### Reaching a chosen volume per atom in Sb2Te2Se (R-3m) by adjusting biaxial strain in the (0001) plane

The question here concerns Sb2Te2Se (R-3m): what biaxial strain in the (0001) plane brings its volume per atom to 29.686 Å³, give or take 0.030 Å³? Calculations with PBE+D3(BJ), carried out in VASP 6.6.1, provide the answer. The calculations, however, can only be carried out at -0.75, 0, +0.75 and +1.5 %, and at no other settings.

The search opens with a run at -0.75 %, and the result is 29.471 Å³.

The result up to this point is too low. It is known that stretching a crystal usually gives it more volume, so the setting has to be shifted accordingly, and with 0 % the calculation gives 29.683 Å³. Since this is within the tolerance, no further runs are needed, and the search ends after two runs.